### Adjustment of the pressure to reach a chosen density for PdS (P4_2/m)

The aim here is to find the pressure at which PdS (P4_2/m) has a density of 6.888 g/cm³, within 0.030 g/cm³, using r2SCAN calculations in VASP. Calculations can be carried out only at 0, 3, 6 and 12 GPa, so any answer is restricted to these settings.

We start at 12 GPa, which gives 7.158 g/cm³. At this point the result is too high. It is known that pressure raises the density, so the search moves to 3 GPa, obtaining 6.769 g/cm³. A linear estimate from the last two results puts the target at roughly 5.8 GPa, so the next run is at 6 GPa. It gives 6.908 g/cm³. The result is close enough to 6.888 g/cm³, and the search stops here after three runs.